### Worked solution: a target volume per atom among crystals with the cubic perovskite structure

Question: which of these 10 crystals with the cubic perovskite structure reaches a volume per atom of 11.01 Å³, within 0.10 Å³? I answer it by calculating candidates one by one with rigid-ion Morse in LAMMPS 22 Jul 2025. The table lists the mean atomic mass, which I already have for all candidates.

```
candidate	mean atomic mass (u)
MgTiO3	24.03
BaSnO3	60.81
GdAlO3	46.45
CaTiO3	27.19
SrSnO3	50.87
SrGeO3	41.65
CaGeO3	32.14
BaSiO3	42.68
BaGeO3	51.59
MgSnO3	38.20
```

In earlier results for crystals with the cubic perovskite structure, the volume per atom is mostly larger when the mean atomic mass is higher. This tells me which candidate to try.

The first candidate is BaGeO3. Its volume per atom is 12.01 Å³. Too high. I move to a lower mean atomic mass and choose SrGeO3 (41.65 u), which gives 11.22 Å³. I draw a straight line through the last two results. It meets the target at a mean atomic mass near 39.01 u, so I take MgSnO3, with 38.20 u, and get 12.76 Å³. The result for MgSnO3 moved away from the target, against the rule of thumb. So the mean atomic mass is not all that counts, and I continue the search. To bring the value down I need a lower mean atomic mass, so I calculate MgTiO3 (24.03 u) and find 11.07 Å³. This is the crystal I was looking for, found after four runs.